Search over biaxial strain in the (11-20) plane for a target mean nearest-neighbour distance in TaSiGe (P3_212)

At which biaxial strain in the (11-20) plane does TaSiGe (P3_212) reach a mean nearest-neighbour distance of 2.65 Å, to within 0.01 Å? This is settled by PBEsol calculations run in VASP 6.6.1. Runs can be done at -1, 0, +1 and +2 % only.

At 0 %, the first calculation returns 2.61 Å.

With the value too low and the fact that stretching a crystal usually moves its atoms apart, +1 % is the next setting to run. It yields 2.63 Å.

The target should fall at about +2.0 %, going by a straight line through the last two runs. +2 % is the nearest available choice and gives 2.65 Å.

Close enough to 2.65 Å. Done after three runs.